### Which biaxial strain in the (100) plane gives GaFe2N3 (Imm2) the density of states near the Fermi level we want?

For GaFe2N3 (Imm2), the aim is a density of states near the Fermi level of 0.54 states/eV per atom, within 0.01 states/eV per atom. The question is what biaxial strain in the (100) plane gets there, and PBE calculations in VASP answer it. Here the choice is restricted: a run can be set up at -1.2, 0, +1.2 and +2.4 %, but nowhere else.

A first calculation is made at 0 %. It returns 0.57 states/eV per atom. With the value too high and no direction yet known, the next calculation goes to +2.4 %. It returns 0.66 states/eV per atom. The last two points, joined by a straight line, suggest about -0.8 %. Taking the nearest setting, -1.2 %, the result is 0.54 states/eV per atom. That is within the tolerance, so the search ends after three runs.